Candidate search by effective hole mass across crystals that contain selenium

Target: an effective hole mass of 0.742 mₑ, within 0.020 mₑ, among 16 crystals that contain selenium. Each candidate is calculated in turn with r2SCAN in VASP 6.6.1. Structures used here had been relaxed beforehand with PBE. From earlier calculations, the minimum direct gap of each candidate is:

| candidate | structure | minimum direct gap (eV) |
|---|---|---|
| CdPbSe2 | R3m | 1.6 |
| ZnCdSe2 | P3m1 | 1.2 |
| Ca4SeCI2 | C2/m | 1.2 |
| Zn2TeSe | P3m1 | 0.9 |
| NaLiTa2Se6 | R3 | 0.9 |
| ScSnSe2I | I-4m2 | 0.9 |
| LuTlSeS | R3m | 2.7 |
| Sn2Pb3Te3Se2 | I4mm | 0.4 |
| Mg3ZnSe2S2 | I4/mmm | 1.7 |
| GePb4Te2Se3 | Cm | 0.7 |
| Mg5SeS4 | R3m | 3.3 |
| Mg4ZnSe5 | C2/m | 1.8 |
| Cd5TeSe4 | I-4m2 | 0.8 |
| Zn5SeS4 | R3m | 2.0 |
| LaLuSe3 | P2_1/m | 1.8 |
| Zn2AlCuSe4 | I-42m | 1.3 |

Guided by earlier results for crystals that contain selenium, where a larger minimum direct gap mostly came with a larger effective hole mass, the search picks candidates accordingly.

First up is Mg3ZnSe2S2, at 0.427 mₑ.

Since the result falls short, Mg4ZnSe5 is chosen for its larger minimum direct gap of 1.8 eV. Result: 0.552 mₑ.

That is too low, so a crystal with a larger minimum direct gap is next: Zn5SeS4, with a minimum direct gap of 2.0 eV. It gives 0.433 mₑ.

Zn5SeS4 goes against the rule of thumb, showing that minimum direct gap does not fully determine the result. Further candidates follow. With the result too low, the search moves to LuTlSeS, whose minimum direct gap is 2.7 eV, a larger value. It yields 0.319 mₑ.

Against expectation, LuTlSeS lands further from the target. Minimum direct gap alone does not decide the outcome, and the search goes on. Next, Mg5SeS4, picked for its larger minimum direct gap of 3.3 eV because the last value was too low. It returns 0.752 mₑ.

Target of 0.742 mₑ met. This crystal is the one the search was after.